### Finding the biaxial strain in the (001) plane that gives CdSnSeS (Pm) a chosen volume per atom

rev-vdW-DF2 calculations in VASP are used to find the biaxial strain in the (001) plane at which the volume per atom of CdSnSeS (Pm) equals 24.762 Å³ to within 0.100 Å³. Runs are available at -3, -1.5, 0, +1.5 and +3 % and at no other settings.

The first run, at 0 %, gives 24.217 Å³. The value obtained so far is too low. Since stretching a crystal usually gives it more volume, the next run uses +1.5 %, which gives 24.751 Å³. With this result inside the tolerance, we stop after two runs.